Which share of Ti replaced by Hf gives TiN (rock salt) a volume per atom of 9.4 Å³, within 0.1 Å³? To find out, we ran PBEsol calculations in VASP at several settings. The available settings for this search are 0, 25, 50, 75 and 100 %, so the answer has to be taken from these alone.

The first run, at 75 %, gives 10.9 Å³. The value is above the target. Since one run alone does not indicate the direction, we try 100 %, which gives 11.3 Å³.

The direction was wrong. Turning to the other side, a run at 25 % gives 9.9 Å³. Since the result is closer but still short of the target, we continue to 0 %, which yields 9.3 Å³. The result is close enough to the target of 9.4 Å³, and the search stops after four runs.